The question is which share of Ba replaced by Sr brings the lattice parameter a of Ba3Zr2SnO9 (Cmmm) to 5.8738 Å, within 0.0030 Å. Each run uses rigid-ion Morse in LAMMPS 22 Jul 2025. Only the settings 0, 33.3, 66.7 and 100 % are available for runs.

Starting at 66.7 % gives 5.8600 Å. The value falls short of the target, and the right direction is not yet clear. At 100 %, the result is 5.8334 Å. The last step went the wrong way, so 33.3 %, on the other side, is next. It gives 5.8737 Å. That is close enough to 5.8738 Å, within tolerance, so no further run is made.

The runs above, in sequence:

```json
[
  {"share replaced (%)": 66.7, "a (Å)": 5.8600},
  {"share replaced (%)": 100, "a (Å)": 5.8334},
  {"share replaced (%)": 33.3, "a (Å)": 5.8737}
]
```